## Finding the strain along [110] under uniaxial stress that gives TiRu (CsCl type) the wanted uniaxial stress

Question for this entry: at which strain along [110] under uniaxial stress does the uniaxial stress of TiRu (CsCl type) come to -6.065 GPa (within 0.600 GPa)? I answer it with PW91 runs in GPAW. The settings open to me are -2.4, -1.2, +1.2 and +2.4 %, and nothing else.

At -1.2 % the result is -2.952 GPa. The current value is too high, and more stretching needs more tensile stress. That points me to -2.4 %, which came out at -6.047 GPa. Close enough to -6.065 GPa. Search done.